We screen 11 crystals of three elements for an effective hole mass of 1.69 mₑ, with a tolerance of 0.05 mₑ. Each calculation uses r2SCAN in VASP and treats a single candidate.

The table gives the band gap of the candidates, taken from earlier calculations.

\begin{tabular}{lrr}
\hline
candidate & structure & band gap (eV) \\
\hline
Cs2SnAs2 & Ibam & 1.3 \\
MnSeO4 & Cmcm & 1.1 \\
AgGaS2 & I-42d & 1.5 \\
HfSiSe4 & I4\_1/amd & 1.1 \\
GaIn3Te4 & I422 & 0.3 \\
LiAlTe2 & R3m & 0.8 \\
YGa3N4 & Cm & 1.7 \\
Si14GeSn & P-4m2 & 0.5 \\
Ti3Cd2O8 & R-3m & 2.2 \\
Y5Al3N8 & C2/m & 1.4 \\
HfTiS4 & P-4m2 & 0.5 \\
\hline
\end{tabular}

The choice of candidates follows a trend in earlier results for crystals of three elements. There, a larger band gap mostly comes with a larger effective hole mass.

Our first candidate, LiAlTe2, yields 0.58 mₑ.

This falls short of the target. The next candidate has a larger band gap. We choose YGa3N4, with 1.7 eV, which yields 1.63 mₑ.

The result is too low. We therefore pick a crystal with a larger band gap: Ti3Cd2O8, at 2.2 eV. It gives 1.97 mₑ.

A total of three runs did not yield the wanted crystal. The search rule, together with these results, points to a band gap between 1.7 eV and 2.2 eV. None of the untried candidates has a band gap within these bounds. The result closest to the target was that of YGa3N4, at 1.63 mₑ.